This search fixes the biaxial strain in the (0001) plane for which Cd3SeS2 (P3m1) reaches a band gap of 2.14 eV, give or take 0.01 eV. Calculations: PBE0@PBE, GPAW 26.7.0. We take structures that were relaxed beforehand with PBE, not with the method of these calculations. The setup allows runs at -3, -2, -1 and 0 % and at no other settings.

We begin with -2 %, which yields 2.18 eV.

The result lies above the target. To find out which way to go, we run at -3 % and get 2.14 eV.

That is within the tolerance. The search takes two runs in total.